For Si2GeC (P-4m2), find the strain along [110] under uniaxial stress that gives a Fermi velocity of 4.979 ×10⁵ m/s, to within 0.020 ×10⁵ m/s. You compute each setting with PBEsol in GPAW. Only the settings -1.6, -0.8, 0, +0.8 and +1.6 % are available for runs.

At 0 %, the first calculation yields 5.236 ×10⁵ m/s. Too high, and with only one point you cannot tell the direction. The next run, at +0.8 %, gives 5.117 ×10⁵ m/s. A straight line through the last two runs reaches the target at about +1.73 %. The nearest available setting is +1.6 %, which gives 4.987 ×10⁵ m/s. The value is within the tolerance, and the search ends after three runs.